## Finding the share of In replaced by Ga at which ScInN2 (P3m1) reaches a target Debye temperature

This section asks which share of In replaced by Ga gives ScInN2 (P3m1) a Debye temperature of 446.83 K, within 5.00 K, and answers it with r2SCAN+D3(BJ) calculations in the unnamed code. Calculations can be done at 0, 33.3, 66.7 and 100 % and at no other setting.

The first run, at 66.7 %, gives 485.21 K. This is too high, and one run does not show which way to go, so a second run is made at 0 %. It gives 418.52 K.

A straight line through the last two runs reaches the target at about 28 %. The nearest setting available is 33.3 %, which gives 446.40 K. The result lies close enough to 446.83 K, so the search stops after three runs.

The runs discussed so far appear in the table below, in chronological order.

```
share replaced (%)  elastic Debye temperature (K)
66.7                                       485.21
0                                          418.52
33.3                                       446.40
```